Calculations with PET-OMAD-S in UPET were used to determine the share of Cl replaced by F at which the mean nearest-neighbour distance of KCl (rock salt) reaches 3.03 Å, within 0.02 Å. No settings other than 0, 25, 50, 75 and 100 % were considered in the calculations.

The first run, at 50 %, gives 2.95 Å. This is too low, and the direction cannot be told from one run, so a second run is made at 75 %, giving 2.83 Å. The target is estimated at about 33 % by a straight line through the two latest runs. The nearest setting that can be used is 25 %, and it gives 3.04 Å. This value lies within the tolerance, so the search was concluded after three runs.